Our goal here is a lattice parameter a of 3.8745 Å for Pt (fcc), within 0.0020 Å. We vary the share of Pt replaced by Ni and calculate each setting with PBEsol in SIESTA. We can only run calculations at 0, 3.7, 6.25 and 12.5 %, so those are the settings we have to work with.

We begin with 6.25 %, which gives 3.8954 Å.
That is too high, and one run doesn't tell us which way to go, so we try 0 % next, which gives 3.9159 Å.
A straight line through our last two results says about 12.6 %. We pick 12.5 %, the setting nearest to it, and get 3.8741 Å.
That is within the tolerance, so we stop here after three runs.